**Screening crystals that contain yttrium by effective hole mass**

Using SCAN in VASP 6.6.1, we calculate the effective hole mass of candidates from a set of 11 crystals that contain yttrium, one at a time, until one lies within 0.040 mₑ of 0.384 mₑ. Structure relaxation was done beforehand, using PBE.

From earlier calculations we already know the minimum direct gap of every candidate. The values are collected here:

```json
[
  {"candidate": "YSc2N3", "structure": "Immm", "minimum direct gap (eV)": 0.973},
  {"candidate": "YScAl2O6", "structure": "R32", "minimum direct gap (eV)": 4.510},
  {"candidate": "LaLu2YO6", "structure": "Pm", "minimum direct gap (eV)": 3.989},
  {"candidate": "Y3Sc3AlN7", "structure": "R3m", "minimum direct gap (eV)": 1.415},
  {"candidate": "Y2Sc3AlN6", "structure": "Cm", "minimum direct gap (eV)": 1.131},
  {"candidate": "LuYAl2O6", "structure": "R32", "minimum direct gap (eV)": 5.928},
  {"candidate": "YGaN2", "structure": "Pmc2_1", "minimum direct gap (eV)": 1.625},
  {"candidate": "LaYAl2O6", "structure": "P-3m1", "minimum direct gap (eV)": 4.182},
  {"candidate": "Y2Sc3GaN6", "structure": "Cm", "minimum direct gap (eV)": 1.238},
  {"candidate": "YNbO4", "structure": "P-4m2", "minimum direct gap (eV)": 2.450},
  {"candidate": "YAl2In3N6", "structure": "Cm", "minimum direct gap (eV)": 1.267}
]
```

We can use a trend from earlier results here. For crystals that contain yttrium, those with a larger minimum direct gap mostly also have a larger effective hole mass. We start with YNbO4, which gives 1.451 mₑ. Too high. We pick Y2Sc3AlN6, whose minimum direct gap is smaller at 1.131 eV, and obtain 0.531 mₑ. That is too high, so we move to a crystal with a smaller minimum direct gap: YSc2N3, at 0.973 eV. It gives 0.366 mₑ. With this result, the crystal we were after has been found.